**Search over biaxial strain in its plane for the target band gap of AlB3P2N2 (single layer)**

At which biaxial strain in its plane does the band gap of AlB3P2N2 (single layer) reach 0.947 eV, within 0.050 eV? We answer this with PBEsol calculations in VASP. Only the settings -3, -1.5, 0, +1.5 and +3 % are available for runs.

The first run, at 0 %, gives 1.541 eV. The value lies above the target. A single run gives no direction, so we try -3 % next and obtain 0.977 eV. This value falls within the tolerance, and the search concludes.